Determination of the pressure at which Si5Ge (Pmma) attains a target maximum zone-centre phonon frequency without LO shift

The pressure at which the maximum zone-centre phonon frequency without LO shift of Si5Ge (Pmma) reaches 543 cm⁻¹, within 2 cm⁻¹, was sought by calculations at the Tersoff level with LAMMPS 22 Jul 2025. For this search, computations are limited to the settings 0, 1.5, 3 and 4.5 GPa.

The search was started at 4.5 GPa. The result was 563 cm⁻¹. A value above the target was obtained in the first run, which used a setting at one end of the range. The search is therefore continued on the one remaining side, with 1.5 GPa. The result is 542 cm⁻¹. The target of 543 cm⁻¹ is thus met within the tolerance, and the search is ended after two runs.